This entry seeks the biaxial strain in its plane at which Ga2In4Se5S (single layer) has a minimum direct gap of 1.972 eV. A deviation of 0.020 eV is accepted. The runs use PBEsol in VASP. The permitted settings are -1.5, -0.75, 0, +0.75 and +1.5 %. Runs at other settings are not possible.

Starting at 0 % gives a value of 1.845 eV.

The result is too low. A second point is needed to find the direction. At +1.5 % the value is 1.575 eV.

A linear estimate from the last two runs puts the target near −0.71 %. The run is made at −0.75 %, the closest setting. The result is 1.983 eV.

The result matches the target of 1.972 eV within the tolerance. The search stops after three runs.